**Searching crystals that contain gallium for a chosen minimum direct gap**

We had 11 crystals that contain gallium and wanted one with a minimum direct gap of 2.7 eV, give or take 0.1 eV. Each candidate took its own HSE06 calculation in VASP 6.6.1, one after the other. We did not relax the structures in these runs. That had been done beforehand with r2SCAN. What we knew going in was the mean atomic mass of each candidate, shown below.

```
candidate           mean atomic mass (u)
GaInN2 (P3m1)                       53.1
Al2GaInSb3As (Pm)                   84.8
AlGaIn4N6 (P3m1)                    53.3
Sc3Al2GaN6 (Pmm2)                   28.5
V2AlGaO8 (P-1)                      27.2
Al2GaSbAs2 (I-4m2)                  65.9
Ga2InSb2As (I-4m2)                  95.5
Y2Sc5GaN8 (C222)                    36.5
LaSc6GaN8 (C2/m)                    36.9
Al2Ga2SbP3 (Pm)                     51.0
GaHgSbTe (R3m)                     129.9
```

For crystals that contain gallium, earlier results suggested that when the mean atomic mass was higher, the minimum direct gap was mostly smaller. That steered the choice.

We picked LaSc6GaN8 to start with, and it came out at 0.7 eV. It was too low, so we went for a crystal with a lower mean atomic mass. That was V2AlGaO8, at 27.2 u, and it came out at 3.3 eV. A straight line through the last two results put the target at a mean atomic mass of about 29.4 u. Of the crystals left, Sc3Al2GaN6 came nearest, with 28.5 u, and it gave 2.1 eV. Here is how this one ended. We were aiming for 2.7 eV, and by then the results and the search rule had narrowed the mean atomic mass to the range from 27.2 u to 28.5 u. None of the candidates still untried fell inside it, so the search stopped. The closest value came from V2AlGaO8, with 3.3 eV.